Matching a required defect formation energy within indium vacancies

Among 15 indium vacancies, a crystal with a defect formation energy of 1.486 eV (tolerance 0.300 eV) is sought. Candidates are calculated one after the other with LDA using VASP. In the following table, the maximum shift of a host atom known from earlier calculations is shown for each candidate.

```
candidate    crystal structure                                      defect  max. shift of a host atom (Å)
AlGa2In2N5                 R3m  In vacancy (site 2 of 2), cell of 39 atoms                          0.119
AlGaIn4N6                 P3m1  In vacancy (site 3 of 4), cell of 35 atoms                          0.184
ScAlInN3                  P3m1                In vacancy, cell of 23 atoms                          0.112
AlIn3O6                     R3  In vacancy (site 3 of 3), cell of 39 atoms                          0.185
AlGaInAs3                 Pmm2  In vacancy (site 1 of 2), cell of 23 atoms                          0.373
InSb               zinc blende                In vacancy, cell of 31 atoms                          0.501
AlGaIn4As6                  Cm  In vacancy (site 2 of 4), cell of 35 atoms                          0.513
AlInAsP                   Pmm2                In vacancy, cell of 31 atoms                          0.540
In2Ge2O7                 Fd-3m                In vacancy, cell of 43 atoms                          0.121
AlGa3In2Sb6               P3m1  In vacancy (site 2 of 2), cell of 35 atoms                          0.522
GaInO3                     R3c                In vacancy, cell of 39 atoms                          0.232
GaInP2                    P3m1  In vacancy (site 1 of 2), cell of 31 atoms                          0.346
AlInS3                P6_3/mmc                In vacancy, cell of 29 atoms                          0.214
In5SbAs2P2                 R3m  In vacancy (site 5 of 5), cell of 29 atoms                          0.649
InBP2                      R3m                In vacancy, cell of 27 atoms                          0.595
```

In earlier results for indium vacancies, the maximum shift of a host atom and the defect formation energy mostly change in opposite directions: a larger maximum shift of a host atom is accompanied by a lower defect formation energy. The choice of candidates follows this trend.

1. Starting with the In vacancy in GaInO3, the result is 9.247 eV.
2. Since the result is too high, a larger maximum shift of a host atom is required. The candidate the In vacancy in In5SbAs2P2 (0.649 Å) gives 1.649 eV.

The target, 1.486 eV, is met by this crystal, which is therefore the one sought.